Which of 14 crystals that contain cadmium has a shear modulus of 35.5 GPa, within 0.9 GPa? The shear modulus is calculated with PET-OMAD-S in UPET, one candidate at a time. Earlier calculations give the volume per atom of each candidate, listed below.

```
candidate            volume per atom (Å³)
MgCd4Te3Se2 (Imm2)                   31.5
Li2CdAg (F-43m)                      16.9
CdCu2SnTeSe3 (Aem2)                  25.3
Cd2HgSeS2 (Imm2)                     26.0
ZrCdO3 (R-3)                         13.1
Zn2Cd3Se2S3 (Cm)                     23.6
TiCdAs2 (R3m)                        24.1
Zn2Cd2TeSeS2 (Fmm2)                  24.7
Cd3HgTe2Se2 (Pm)                     31.2
Mg5Cd (C2/m)                         21.6
Cd2SnSe3 (I4/mmm)                    23.6
Na2Cd3Te4 (P-43m)                    33.6
CdPbTe2 (R-3m)                       29.9
CdCO3 (R-3c)                         11.4
```

Earlier results for crystals that contain cadmium show that those with a larger volume per atom mostly have a lower shear modulus. This trend guides the choice of candidates, and it applies only to crystals that contain cadmium.

The first candidate is CdPbTe2, with a shear modulus of 19.3 GPa. Too low: the search moves to a smaller volume per atom, choosing Mg5Cd (21.6 Å³). The result is 18.5 GPa. With Mg5Cd, the result moved the wrong way despite its volume per atom. Other factors play a part, and the search goes on. The next candidate, CdCO3, has a smaller volume per atom of 11.4 Å³ and gives 35.6 GPa. This crystal is the one that was looked for. No further candidates are checked.